# Mean nearest-neighbour distance of Sr2Ca2As2O (Cmm2) as a function of biaxial strain in the (100) plane, and where it meets the target

The task was to find, by calculation with PBEsol in VASP 6.6.1, the biaxial strain in the (100) plane at which Sr2Ca2As2O (Cmm2) has a mean nearest-neighbour distance of 2.6098 Å within 0.0040 Å. I should say that runs are possible at -2, -1, 0, +1 and +2 % and at nothing in between.

The first run was at +2 %, with a result of 2.6664 Å. Up to now the value is too high. It is known that stretching a crystal usually moves its atoms apart. Following that, the search moves on to 0 %, where the result is 2.6281 Å. Going by a straight line through the last two points, the target should be reached near -1.0 %. The nearest available setting, -1 %, gave 2.6096 Å. That meets the target within the tolerance, so there was no need to go further. In all, the search used three runs.

For reference, this is the full list of runs, in the same order as they were carried out.

```
strain (%)  mean nearest-neighbour distance (Å)
2                                        2.6664
0                                        2.6281
-1                                       2.6096
```